The aim was to find which of 12 crystals that contain germanium had a minimum direct gap of 5.77 eV, within 0.20 eV. The minimum direct gap was calculated for one candidate at a time with HSE06 in VASP. The geometries came from an earlier relaxation with PBE.

The table below gives the known mean atomic mass of every candidate.

```
candidate      structure  mean atomic mass (u)
ZrHfGe2O8            I-4                    45
HfTi2GeO8           P422                    40
SiGe7Sn2C10           C2                    45
SiGe5P8               Pm                    46
TiGe         zinc blende                    60
Ge4PbTe3Se2         I4mm                   104
Ge2N2O              C2/m                    38
Sc2Ge2Te5             Cm                    97
ZnGeP2             I-42d                    50
GeSiC2               R3m                    31
Mg2ZrGeO6             R3                    31
NaGeN             P6_3mc                    37
```

The choice of candidates followed a trend seen in earlier results for crystals that contain germanium: where the mean atomic mass was higher, the minimum direct gap was mostly smaller. The first calculation, for Ge4PbTe3Se2, returned 0.34 eV. The result lay below the target. The next candidate, Mg2ZrGeO6, had a lower mean atomic mass (31 u) and gave 5.58 eV. This crystal met the target, so the search stopped here.